Using HSE06@PBE in GPAW, we calculate the minimum direct gap of 10 crystals of space group P3m1 one after another until one reaches 1.9 eV within 0.1 eV. Before these calculations, the crystal structures are relaxed with PBEsol. The following table gives the mean atomic mass of each candidate, available before the search.

```json
[
  {"candidate": "AlB3N4", "mean atomic mass (u)": 14.4},
  {"candidate": "MgGePN", "mean atomic mass (u)": 35.5},
  {"candidate": "Mg8SeS7", "mean atomic mass (u)": 31.1},
  {"candidate": "Y3Al2InN6", "mean atomic mass (u)": 43.3},
  {"candidate": "MgZnHg2S4", "mean atomic mass (u)": 77.4},
  {"candidate": "Zn3HgS4", "mean atomic mass (u)": 65.6},
  {"candidate": "MgCd2O3", "mean atomic mass (u)": 49.5},
  {"candidate": "Mg3HgSeS3", "mean atomic mass (u)": 56.1},
  {"candidate": "Si5Ge", "mean atomic mass (u)": 35.5},
  {"candidate": "Zn2CdSe3", "mean atomic mass (u)": 80.0}
]
```

We rely on earlier results for crystals of space group P3m1, in which a higher mean atomic mass mostly accompanies a smaller minimum direct gap, to select among the candidates.

For Mg3HgSeS3, the first candidate, we obtain a minimum direct gap of 2.3 eV.

Since the result is too high, the next candidate has a higher mean atomic mass. For Zn3HgS4 (65.6 u), we obtain 1.9 eV.

With this result, the search finds the crystal that matches the target of 1.9 eV.